**Finding the strain along [0001] under uniaxial stress at which HfNbSi2C4 (P3m1) has a given volume per atom**

The task is to find the strain along [0001] under uniaxial stress at which HfNbSi2C4 (P3m1) has a volume per atom of 13.06 Å³. A deviation of 0.01 Å³ is allowed. Each run is a calculation with optB88-vdW, done in SIESTA. Only the following settings can be computed: -1.5, -0.75, 0, +0.75 and +1.5 %.

At -0.75 %, the first calculation gives 12.97 Å³.

The value so far is too low. We know that stretching a crystal usually gives it more volume. So the next setting is +0.75 %, on the side this points to. It gives 13.06 Å³.

The result lies within the tolerance. We are done after two runs.